Runs with PET-MAD-S 1.6 in UPET are to find the biaxial strain in the (0001) plane at which the volume per atom of ZrNb4C2N3 (R3m) is 11.322 Å³, within 0.020 Å³. The settings are limited to -1.6, -0.8, 0, +0.8 and +1.6 %.

Start at +0.8 %, giving 11.475 Å³. So far the value is too high. It is known that stretching a crystal usually gives it more volume, so the next run uses 0 % and gives 11.395 Å³. A straight line through the last two runs reaches the target near -0.73 %. The nearest available setting is -0.8 %, which gives 11.318 Å³. The target of 11.322 Å³ is met within tolerance, so the search stops here.